## Adjusting the volume per atom of MnAlFeAs (P2_1) by varying the strain along [100] under uniaxial stress

Here the aim is to adjust the strain along [100] under uniaxial stress until the volume per atom of MnAlFeAs (P2_1) comes within 0.01 Å³ of 13.20 Å³. Each run is a calculation with PET-OMat-S in UPET. The available settings are limited to -1, 0, +1 and +2 %, and the answer must be sought among these.

To begin with, we try 0 %, and the result is 13.07 Å³. The current value is too low. From physics we expect the following: stretching a crystal usually gives it more volume. Following this, we continue with +2 % and obtain 13.20 Å³. Since this value is close enough to the target of 13.20 Å³, the search is complete. It took two runs.